The target is a minimum optical phonon frequency of 29.8 cm⁻¹, with a tolerance of 4.0 cm⁻¹. There are 13 crystals of space group P3m1 to choose from. Each minimum optical phonon frequency comes from a PBE+D3(BJ) calculation in CP2K 2026.2.

Each candidate has a known volume per atom from previous calculations. The table shows these values.

| candidate | volume per atom (Å³) |
|---|---|
| Al2InAs3 | 24.8 |
| AlB2SbP2 | 16.6 |
| GaAlAs2 | 23.0 |
| In2CS | 21.1 |
| Cd2HgSeS2 | 26.9 |
| SiGe3 | 22.3 |
| Cd2TeS | 29.8 |
| CdPbS2 | 30.4 |
| GaInSb2 | 32.3 |
| CdZnS2 | 22.4 |
| AlIn2As3 | 26.6 |
| GaAlP2 | 20.3 |
| GaAlN2 | 11.0 |

Candidates are chosen with one trend in mind. In earlier results for crystals of space group P3m1, those with a larger volume per atom mostly show a lower minimum optical phonon frequency.

Candidate one is AlB2SbP2. Its calculated minimum optical phonon frequency is 97.0 cm⁻¹. The result is above the target. The next candidate should have a larger volume per atom. That is Al2InAs3, at 24.8 Å³, which gives 44.0 cm⁻¹. From a straight line through the last two results, the volume per atom should be about 27.0 Å³. Cd2HgSeS2, with 26.9 Å³, is the nearest one left. It gives 24.1 cm⁻¹. The last two results, joined by a straight line, suggest a volume per atom of about 26.3 Å³. AlIn2As3 is nearest among those left, at 26.6 Å³. It gives 32.5 cm⁻¹. This matches the target of 29.8 cm⁻¹ within the tolerance. The search ends with this crystal.